The ionisation energy of AsP (single layer) should come to 4.53 eV (tolerance 0.02 eV). The biaxial strain in its plane is varied, and each setting is calculated with PBEsol in VASP 6.6.1. The available settings are -1.5, -0.75, 0, +0.75 and +1.5 %, and no others can be run.

First run at -0.75 %: 4.44 eV. The value is below the target. To learn the direction, -1.5 % is tried next and gives 4.34 eV. Straight-line estimate: -0.08 %. The run at 0 %, nearest to it, yields 4.54 eV. Target reached, and the search ends after three runs.